For Ga2SiO5 (Pnma), we searched for the biaxial strain in the (010) plane yielding a minimum direct gap of 3.491 eV within 0.010 eV, with each run calculated at the PBE level in Quantum ESPRESSO. Runs can be carried out only at -3, -2, -1 and 0 %, with no intermediate settings.

At -1 %, the initial run returns 3.349 eV.

This is too low, and since a single run does not show which direction to take, a second run was made at 0 %, giving 3.259 eV.

From a straight line through the last two points, the target should lie at roughly -2.6 %. The run at -3 %, the nearest setting available, yields 3.497 eV.

Since this is within the tolerance, the search is complete after three runs.